We search 9 crystals of the CsCl type for one whose density equals 1.675 g/cm³ within 0.200 g/cm³. Each candidate requires a calculation with PBE, carried out in VASP 6.6.1.

The following table gives the known mean atomic mass of every candidate.

| candidate | mean atomic mass (u) |
|---|---|
| SrTl | 146 |
| InSb | 118 |
| BiO | 112 |
| MgAu | 111 |
| ZnC | 39 |
| GaN | 42 |
| AlRu | 64 |
| MoPb | 152 |
| KAl | 33 |

For crystals of the CsCl type, earlier results indicate that a higher mean atomic mass mostly goes with a higher density, and the choice of candidates is guided by this.

1. For SrTl, taken first, the result is 6.963 g/cm³.
2. Since the value lies above the target, AlRu follows, with its lower mean atomic mass of 64 u. It yields 7.846 g/cm³.
3. Against expectation, the result for AlRu is further from the target than before. Other factors besides the mean atomic mass must play a role. We continue. Since the value lies above the target, KAl follows, with its lower mean atomic mass of 33 u. It yields 1.554 g/cm³.

This crystal is therefore the one that was sought, and the search ends here.